Which of 13 crystals of three elements reaches a band gap of 3.50 eV? A deviation of up to 0.20 eV is accepted. The candidates are calculated one after the other, using HSE06@PBE in GPAW. The crystal structures had been relaxed with r2SCAN before these calculations. The following table gives each candidate with its mean atomic mass, known beforehand.

```json
[
  {"candidate": "Ca3As2O8", "structure": "R-3m", "mean atomic mass (u)": 31},
  {"candidate": "MgSiO3", "structure": "R3c", "mean atomic mass (u)": 20},
  {"candidate": "CsCaCl3", "structure": "cubic perovskite", "mean atomic mass (u)": 56},
  {"candidate": "Li2SiO3", "structure": "Cmc2_1", "mean atomic mass (u)": 15},
  {"candidate": "TaRhO4", "structure": "I4_1md", "mean atomic mass (u)": 58},
  {"candidate": "RbYS2", "structure": "R-3m", "mean atomic mass (u)": 60},
  {"candidate": "MgZn3O4", "structure": "Cmc2_1", "mean atomic mass (u)": 36},
  {"candidate": "NaNbN2", "structure": "R-3m", "mean atomic mass (u)": 36},
  {"candidate": "K4PbO4", "structure": "P-1", "mean atomic mass (u)": 48},
  {"candidate": "ZnSnO3", "structure": "R3c", "mean atomic mass (u)": 46},
  {"candidate": "ZnCdTe2", "structure": "Cm", "mean atomic mass (u)": 108},
  {"candidate": "RbCdI3", "structure": "P6_3mc", "mean atomic mass (u)": 116},
  {"candidate": "In5BN6", "structure": "R3", "mean atomic mass (u)": 56}
]
```

The choice of candidates relies on earlier results for crystals of three elements. There, the band gap mostly falls as the mean atomic mass rises. Those with a higher mean atomic mass mostly have a smaller band gap.

First, Li2SiO3 is tried. Its band gap is 7.17 eV. The value lies above the target. So the next candidate should have a higher mean atomic mass. RbYS2 is chosen, at 60 u. Its result is 3.38 eV. This is the crystal looked for. The search concludes.